Our task is to find, among 14 crystals of space group R3m, a crystal with an effective hole mass of 1.044 mₑ, within 0.040 mₑ. Each candidate is calculated in turn with mBJ, using VASP. All crystal structures had first been relaxed with PBEsol, and the calculations were then carried out on those structures.

Each candidate's band gap is already available from earlier calculations, and the table below sets these values out.

| candidate | band gap (eV) |
|---|---|
| MgZn3SeS3 | 3.165 |
| Al2GaIn2N5 | 1.693 |
| CdPb3Se3S | 1.107 |
| ScAgS2 | 1.928 |
| Sn4SeS7 | 1.714 |
| MgAlInO4 | 4.608 |
| Hf2NiPtSn2 | 0.629 |
| ZnTe | 2.573 |
| ZnPbSeS | 0.742 |
| ScAgTe2 | 0.681 |
| Si4GeSn3C8 | 1.581 |
| ScAgSe2 | 1.434 |
| LiInH2F2 | 4.873 |
| Al3Ga4N7 | 3.431 |

Since earlier results for crystals of space group R3m mostly pair a larger band gap with a larger effective hole mass, we can use the band gap to steer the search among these candidates.

For the first candidate, MgAlInO4, the effective hole mass comes to 3.024 mₑ. As the last result is too high, we pick ScAgTe2, whose band gap of 0.681 eV is smaller, and find 0.302 mₑ. A straight line through the last two results puts the target at a band gap of about 1.751 eV. Of the crystals left, Sn4SeS7 comes nearest, with 1.714 eV, and it gives 1.061 mₑ. The result lies close enough to the target of 1.044 mₑ, and this crystal is therefore the one sought.